A target formation energy among crystals that contain magnesium

The task is to find which of 10 crystals that contain magnesium has a formation energy of -2.20 eV/atom, give or take 0.10 eV/atom. Each candidate is calculated in turn with PBEsol, using ABINIT 10.8.3.

Previous calculations have established the volume per atom of every candidate. These values are collected in the following table.

\begin{tabular}{lr}
\hline
candidate & volume per atom (Å³) \\
\hline
NaMgF3 (Cmcm) & 11.188 \\
MgGeO3 (Pnma) & 9.249 \\
Ca2MgSe3 (Immm) & 23.630 \\
Mg2Cd (antifluorite) & 24.728 \\
MgGeN2 (R-3m) & 9.478 \\
MgSc2Se4 (spinel) & 24.399 \\
MgTiO3 (R-3) & 10.188 \\
Mg2Sb (antifluorite) & 26.794 \\
MgTiO3 (R32) & 10.146 \\
Ba2Mg4BiAs3 (Cm) & 28.185 \\
\hline
\end{tabular}

In earlier results for crystals that contain magnesium, the volume per atom and the formation energy have mostly risen together, so that a larger volume per atom meant a higher formation energy. The search follows this trend.

The first candidate is MgGeN2, whose formation energy comes out at -0.51 eV/atom. This is too high, so the next candidate should have a smaller volume per atom: MgGeO3, with 9.249 Å³. It gives -2.13 eV/atom. This result is within the tolerance, and so this crystal is the answer to the search.